Among 15 crystals of space group P2_1, we look for an effective hole mass of 1.40 mₑ within 0.08 mₑ, computing each candidate with PBE in VASP. For each candidate, the band gap is known from earlier calculations. The table lists these values.

```
candidate	band gap (eV)
NaBiP2Se6	1.7
Zr2TeSO2	1.6
Hf2AsBrO2	1.2
Co2SbAsS2	0.5
HfSiN2O	3.6
YAlBN3	1.5
YAlGaN3	2.5
TaVO4	0.4
Cs2GaBSe6	1.7
YTaO4	3.1
YScAlN3	2.2
YAlInN3	1.9
InBiF4	3.1
Mg2SiGeN4	3.3
Hf2AsClO2	1.1
```

Among crystals of space group P2_1, a larger band gap mostly goes with a larger effective hole mass, according to earlier results. We use this to pick the next candidate.

We begin with Hf2AsBrO2 and find 0.61 mₑ.

To raise the result, we pick YAlGaN3, whose band gap is larger at 2.5 eV. The calculation gives 1.35 mₑ.

This crystal matches the target of 1.40 mₑ, and the search stops after two runs.